There are 14 films with (110) faces to choose from. We want an ionisation energy of 4.76 eV, with a tolerance of 0.10 eV. VASP 6.6.1 computes one candidate at a time with PBEsol.

Earlier calculations give the band gap of each candidate. The table lists these values.

| candidate | crystal structure | film | band gap (eV) |
|---|---|---|---|
| GeSnO4(110) | I4_1md | 9.2 Å | 1.7 |
| In2Se3(110) | Imm2 | 3.9 Å | 1.7 |
| SrTe(110) | rock salt | 18.7 Å | 1.4 |
| CuCl(110) | zinc blende | 16.9 Å | 1.4 |
| ReMoTe2S2(110) | Imm2 | 10.0 Å | 0.2 |
| ZnCl2(110) | I-42d | 7.8 Å | 3.8 |
| AlInP2(110) | I-42d | 4.0 Å | 2.0 |
| YVO4(110) | I4_1/amd | 10.1 Å | 2.8 |
| CdS(110) | zinc blende | 14.4 Å | 1.4 |
| MgSnAs2(110) | I-42d | 4.3 Å | 1.3 |
| PtSnS4(110) | Imma | 5.1 Å | 0.3 |
| GaAs(110) | zinc blende | 22.0 Å | 0.7 |
| MgO(110) | rock salt | 8.9 Å | 2.1 |
| MgF2(110) | rutile | 6.5 Å | 6.0 |

The choice rests on earlier results for films with (110) faces. There, a larger band gap mostly comes with a higher ionisation energy.

The search begins with PtSnS4(110). It gives 5.64 eV. This is too high. So a crystal with a smaller band gap comes next. That is ReMoTe2S2(110), with a band gap of 0.2 eV. It gives 4.71 eV. The result meets 4.76 eV. So this crystal is the answer.